## Finding the biaxial strain in the (001) plane at which Ba2TiSnO6 (Amm2) attains a chosen strain normal to the plane

This section concerns the biaxial strain in the (001) plane needed for the strain normal to the plane of Ba2TiSnO6 (Amm2) to reach -0.263 %, within a tolerance of 0.060 %. I ran PBEsol calculations in VASP 6.6.1 at successive settings. Calculations can be carried out only at the following settings: -1, -0.5, +0.5 and +1 %.

The initial calculation at +1 % resulted in -0.575 %.
Given that a crystal that is stretched in a plane usually gets thinner across it, and that the value so far was too low, the appropriate next setting was -0.5 %. At this setting I found 0.306 %.
The last two runs, joined by a straight line, point to about +0.47 %. At +0.5 %, the closest available setting, I obtained -0.293 %.
This is close enough to -0.263 % to fall within the tolerance, so no further runs were needed.